The task is to find the strain along a shortest lattice vector under uniaxial stress at which HfSeS (single layer) has a band gap of 0.852 eV, to within 0.020 eV. The calculations use SCAN in VASP 6.6.1. The crystal structures were relaxed with LDA before these calculations. The choice of settings is limited to -1.6, -0.8, 0, +0.8 and +1.6 %.

Starting at 0 % gives 0.943 eV. The result exceeds the target. A second run at +1.6 % is needed to see the trend, and it yields 1.090 eV. A straight line through the last two points hits the target at about -0.99 %. At -0.8 %, the closest available, we obtain 0.865 eV. The value is close enough to the target, so the search ends after three runs.

For reference, the runs described so far appear below in the order they were made.

| strain (%) | band gap (eV) |
|---|---|
| 0 | 0.943 |
| 1.6 | 1.090 |
| -0.8 | 0.865 |